### Which share of Cl replaced by Br yields the wanted mean nearest-neighbour distance for Ca2AsCl (P3m1)

The mean nearest-neighbour distance of Ca2AsCl (P3m1) should come to 2.8495 Å, within 0.0030 Å. The share of Cl replaced by Br that achieves this is sought with PBEsol in VASP 6.6.1. Runs are possible only at 0, 33.3, 66.7 and 100 %.

Run one: 33.3 %, giving 2.8180 Å. Too low so far. With a single point the direction is unknown, so 0 % is tried next, giving 2.8097 Å. The step made things worse. So the next run goes the opposite way, to 66.7 %, and returns 2.8498 Å. That is within the tolerance of the target, so the search ends. By interpolation between runs, about 66.4 % would give exactly 2.8495 Å.